**Finding the right minimum direct gap among crystals that contain fluorine**

Our candidates are 12 crystals that contain fluorine. The goal is a minimum direct gap of 8.159 eV, within 0.300 eV. Each calculation uses PBE+D3 in Quantum ESPRESSO and covers one crystal. The structures used here come from an earlier relaxation with PBEsol. Here is the mean atomic mass of each candidate. These values are already known.

\begin{tabular}{lrr}
\hline
candidate & structure & mean atomic mass (u) \\
\hline
LiSbF6 & R-3 & 30.34 \\
LaTeF & P4/nmm & 95.17 \\
K2InAgF6 & Fm-3m & 41.49 \\
LiAsF6 & R-3 & 24.48 \\
LaSF & P4/nmm & 63.32 \\
LiPF6 & R-3 & 18.99 \\
KF & rock salt & 29.05 \\
LiBiF6 & R-3 & 41.24 \\
K2GaAgF6 & Fm-3m & 36.98 \\
LuF3 & P-3m1 & 57.99 \\
K2TlAgF6 & Fm-3m & 50.44 \\
KCaCO3F & P-6m2 & 22.60 \\
\hline
\end{tabular}

Among crystals that contain fluorine, a higher mean atomic mass mostly goes with a smaller minimum direct gap, according to earlier results. That helps us pick the next candidate. We begin with LiAsF6 and get 5.346 eV. This is too low, so we go to a crystal with a lower mean atomic mass. That is LiPF6, with 18.99 u. Its result is 7.957 eV. That is close enough to 8.159 eV. This crystal is the one we wanted.